The question addressed by these PBE calculations in VASP 6.6.1 is at which biaxial strain in the (0001) plane the mean nearest-neighbour distance of CdS (wurtzite) equals 2.5834 Å, within a tolerance of 0.0009 Å. Only the settings 0, +1, +2 and +3 % were available for the runs.

At 0 %, the first calculation gives a value of 2.5676 Å.

At this point the result is too low. It is known that stretching a crystal usually moves its atoms apart. This points the search toward +1 %, where the value is 2.5791 Å.

Moving on in the same direction, the next run at +3 % yields 2.5866 Å, as the previous step was not large enough.

A straight line through the last two runs reaches the target at about +2.1 %. The nearest available setting is +2 %, which gives 2.5833 Å.

The result lies within the tolerance, and the search is complete after four runs.